**Setting share of Se replaced by S to reach a given mean nearest-neighbour distance in Zn2Hg4Te3Se3 (Pm)**

Search over share of Se replaced by S for Zn2Hg4Te3Se3 (Pm). Goal: mean nearest-neighbour distance = 2.5261 Å within 0.0040 Å. Runs: PBEsol, VASP. Runs are available only at 0, 33.3, 66.7 and 100 %.

At 33.3 %: 2.5709 Å. Too high. One run does not show the direction, so a second run at 66.7 %: 2.5458 Å. Estimate by straight line: 93 %. Next run at 100 %: 2.5281 Å. This is within the tolerance around the target of 2.5261 Å, so the search ends here after three runs.